Which of these 13 crystals of the CsCl type has a volume per atom of 34.96 Å³, within 1.00 Å³? To find out, I calculate the volume per atom for one candidate at a time with PBEsol in VASP. We already know the mean atomic mass of all the candidates. They are listed here:

| candidate | mean atomic mass (u) |
|---|---|
| PbO | 111.6 |
| BaHg | 169.0 |
| InSb | 118.3 |
| MnPd | 80.7 |
| NaB | 16.9 |
| PbSe | 143.1 |
| TlI | 165.6 |
| PbS | 119.6 |
| AuGe | 134.8 |
| IrO | 104.1 |
| MgO | 20.2 |
| BiSe | 144.0 |
| NiHg | 129.6 |

Earlier results for crystals of the CsCl type show that those with a higher mean atomic mass mostly have a larger volume per atom, so I used that to guide the choice. I started with PbO, which gave 15.75 Å³. The result lies below the target. The next candidate was BaHg, with a higher mean atomic mass of 169.0 u, and it gave 34.71 Å³. Since that is close enough to 34.96 Å³, this crystal is the one the search was meant to find, and the search ends after two runs.